Task: among 9 crystals of space group I4/mmm, find one with an effective hole mass of 0.450 mₑ, within 0.040 mₑ. Each candidate is calculated in turn with PBEsol in VASP. The crystal structures were relaxed beforehand with a different method, PBE. The band gap of every candidate is known from earlier calculations. Here they are.

\begin{tabular}{lr}
\hline
candidate & band gap (eV) \\
\hline
Ca3Br4F2 & 4.1 \\
LiAgS & 1.9 \\
TaNbAl2Pb4O12 & 1.2 \\
Ca3Zr2O7 & 3.0 \\
Li4AgBr5 & 1.5 \\
Sr4Hf3O10 & 3.6 \\
Mg4ZnO5 & 2.5 \\
Sr4Sb2O & 0.9 \\
Zr2Pb3O7 & 2.0 \\
\hline
\end{tabular}

For crystals of space group I4/mmm, those with a larger band gap mostly have a larger effective hole mass. This guides the choice.

The calculation for Zr2Pb3O7 comes first. It gives an effective hole mass of 0.551 mₑ. The result is above the target. We pick a crystal with a smaller band gap. This is LiAgS, at 1.9 eV. It gives 1.329 mₑ. LiAgS went the wrong way, against the rule of thumb. The band gap alone does not decide the result. We continue. Since the result lies above the target, the next candidate should have a smaller band gap. The choice is Sr4Sb2O (0.9 eV), giving 0.260 mₑ. Linear estimate for the band gap: about 1.1 eV. Nearest remaining candidate: TaNbAl2Pb4O12, with 1.2 eV. Result: 0.465 mₑ. This crystal matches the target. The search ends.